Pressure as a means to set the density of Y4MgScOs2 (R-3m)

The question is at which pressure the density of Y4MgScOs2 (R-3m) reaches 7.70 g/cm³, within 0.02 g/cm³. Calculations with PET-OMat-S in UPET answer it. The available runs are limited to 0, 1.5, 3 and 4.5 GPa.

The first setting is 4.5 GPa. It gives 7.84 g/cm³. The next run uses 3 GPa and gives 7.71 g/cm³. This choice follows from the last result, which was too high, and from the fact that pressure raises the density. This is within the tolerance. The search ends here.